## Search over biaxial strain in the (001) plane for a target density in Fe7Co3NiPd3 (P4mm)

The biaxial strain in the (001) plane is sought at which Fe7Co3NiPd3 (P4mm) has a density of 8.773 g/cm³ (tolerance 0.007 g/cm³). Runs are done with MACE-MPA-0 in MACE 0.3.16. Runs can only be made at the following settings: 0, +1.2, +2.4 and +3.6 %.

Starting at 0 %, the result is 8.820 g/cm³. Status: the value is too high. It is known that stretching a crystal usually lowers its density. Setting +1.2 % lies on the side this indicates, and its result is 8.774 g/cm³. This agrees with the target within tolerance, which ends the search.